## Determination of the strain along [1-100] under uniaxial stress that yields a target density in Ga2BiAs (P3m1)

We determine the strain along [1-100] under uniaxial stress at which the density of Ga2BiAs (P3m1) reaches 6.18 g/cm³ to within 0.01 g/cm³, using SevenNet-0 calculations performed with SevenNet. The set of settings at which runs were possible comprises -2, -1, 0, +1 and +2 % and no others.

The first run, at 0 %, gives 6.23 g/cm³. The current value is too high. As stretching a crystal usually lowers its density, the appropriate next setting is +1 %, for which the calculation returned 6.20 g/cm³.

A straight line through the last two runs reaches the target at approximately +1.7 %. The nearest available setting, +2 %, gives 6.18 g/cm³. The value thus meets the target of 6.18 g/cm³ within the stated tolerance, and the search ends here after three runs.